At which biaxial strain in the (001) plane does the mean nearest-neighbour distance of ZrHf3TiN5 (Imm2) come to 2.230 Å? The tolerance is 0.001 Å. To answer this, I ran SevenNet-l3i5 calculations in SevenNet. Results can be computed for -1.5, -0.75, 0, +0.75 and +1.5 %, but not for any other setting.

The first run, at 0 %, gives 2.225 Å.
So far the result is too low. Since stretching a crystal usually moves its atoms apart, the next setting should be +1.5 %. The run with +1.5 % gives 2.234 Å.
Following a straight line through the last two points, the target lies near +0.83 %. The next run is therefore at +0.75 %. It gives 2.230 Å.
This result is within the tolerance of the target. The search ends here.